Using SevenNet and SevenNet-0, the maximum zone-centre phonon frequency without LO shift of 10 crystals that contain aluminium is calculated one candidate at a time until a value of 774.34 cm⁻¹ within 20.00 cm⁻¹ is found. The volume per atom of each candidate is known from earlier calculations and is listed below.

<table>
<tr><th>candidate</th><th>volume per atom (Å³)</th></tr>
<tr><td>AlAuSe2 (P6_3/mmc)</td><td>24.03</td></tr>
<tr><td>AlInTe3 (P6_3/mmc)</td><td>32.42</td></tr>
<tr><td>Al2CoPtRu2 (P4mm)</td><td>13.48</td></tr>
<tr><td>Al3SbAsP (Cm)</td><td>24.26</td></tr>
<tr><td>AlIn2As2P (I-4m2)</td><td>26.26</td></tr>
<tr><td>Al3NiCu (P3m1)</td><td>14.38</td></tr>
<tr><td>AlGaSbP (Pmm2)</td><td>24.86</td></tr>
<tr><td>ErAlP2O8 (I-4m2)</td><td>10.74</td></tr>
<tr><td>SrHfAl2O6 (R32)</td><td>10.42</td></tr>
<tr><td>Al2In2BiAs3 (R3m)</td><td>28.35</td></tr>
</table>

For crystals that contain aluminium, earlier results indicate that the maximum zone-centre phonon frequency without LO shift is mostly lower where the volume per atom is larger. Candidates are chosen accordingly.

The first candidate is AlIn2As2P, with a calculated maximum zone-centre phonon frequency without LO shift of 332.21 cm⁻¹.

As the last value lies below the target, Al3NiCu, with a smaller volume per atom of 14.38 Å³, follows. It yields 325.60 cm⁻¹.

For Al3NiCu, the result departs from the target, against the expected tendency. This shows that more than the volume per atom is involved. The search proceeds. With the result too low, SrHfAl2O6 is calculated next, as its volume per atom of 10.42 Å³ is smaller. The value obtained is 788.01 cm⁻¹.

The crystal sought is thereby found, and no further candidates are examined.